### Selection from crystals of space group R32 by density

The aim was to find which of 11 crystals of space group R32 had a density of 7.92 g/cm³, within 0.30 g/cm³. The density was calculated for one candidate at a time with PBEsol in VASP. The candidates, with their mean atomic mass as already known:

```
candidate,mean atomic mass (u)
Ta3Nb3Ge2,120.9
SrAl2B2O7,22.9
LaRu2BiO6,64.6
YTiAl2O6,28.7
LaLuGa2O6,54.9
LaYSc2O6,41.4
CaTiCo2O6,30.2
W2MoN3,84.3
Al2PbB2O7,32.9
TaAl5,52.6
LaFe3B4O12,27.1
```

For crystals of space group R32, a higher mean atomic mass had mostly gone with a higher density in earlier results, and this was used to decide which candidate to try.

The first candidate was Al2PbB2O7, with a density of 3.86 g/cm³. Being too low, the result pointed to a higher mean atomic mass. LaRu2BiO6 (64.6 u) was calculated next and gave 8.94 g/cm³. From the last two results, a linear estimate placed the target near a mean atomic mass of 58.2 u. The candidate closest to this, LaLuGa2O6 with 54.9 u, gave 8.10 g/cm³. The crystal sought had been found, after three runs.